We next determine the biaxial strain in the (111) plane that gives CuBC4N4 (P-43m) a maximum zone-centre phonon frequency without LO shift of 2304.3 cm⁻¹, within 0.9 cm⁻¹, through a series of r2SCAN calculations in the unnamed code. Runs are available at -2.4, -1.2, 0, +1.2 and +2.4 % and at no other settings.

A first run at +1.2 % returns 2310.5 cm⁻¹.

The value lies above the target. With only one point we cannot tell the direction, so we tried +2.4 % next and obtained 2304.9 cm⁻¹. The result falls within the tolerance, so this setting is the one we keep.